**The minimum direct gap of crystals with the wurtzite structure: a search for a target value**

Out of 9 crystals with the wurtzite structure, we look for a crystal whose minimum direct gap comes to 3.090 eV, allowing 0.100 eV. Its minimum direct gap is computed candidate by candidate with SCAN in VASP. The structures used here were not relaxed with the same method but had been relaxed beforehand with PBEsol. We already have the mean atomic mass for all candidates, and it is listed below.

| candidate | mean atomic mass (u) |
|---|---|
| AlSb | 74.37 |
| BP | 20.89 |
| GaP | 50.35 |
| BeO | 12.51 |
| SiC | 20.05 |
| AlN | 20.49 |
| SiGe | 50.36 |
| GaN | 41.87 |
| AlAs | 50.95 |

In earlier results for crystals with the wurtzite structure, a higher mean atomic mass has mostly been accompanied by a smaller minimum direct gap. We use this trend to decide which of the candidates to examine. The first candidate is GaP, and its minimum direct gap comes out as 1.683 eV. The result falls short of the target. We therefore choose GaN, with its lower mean atomic mass of 41.87 u, and the calculation gives 2.245 eV. Being below the target, the result points toward a lower mean atomic mass, so we calculate BP (20.89 u) and find 3.089 eV. Because this result meets the target of 3.090 eV within the tolerance, this crystal is the one the search was after.